Which pressure gives GaSb (zinc blende) a density of 6.06 g/cm³, within 0.04 g/cm³? Calculations with PBE+D3(BJ) in VASP settle this. We pick the answer from 0, 2, 4, 6 and 8 GPa, because those are the only settings we can run.

We start at 0 GPa and get 5.52 g/cm³. With the value too low, we turn to 4 GPa, because pressure raises the density. This run gives 5.91 g/cm³. From the last two runs, a linear estimate gives about 5.5 GPa. The nearest setting we can use is 6 GPa, and it gives 6.07 g/cm³. This lies within the tolerance, so the search stops here after three runs.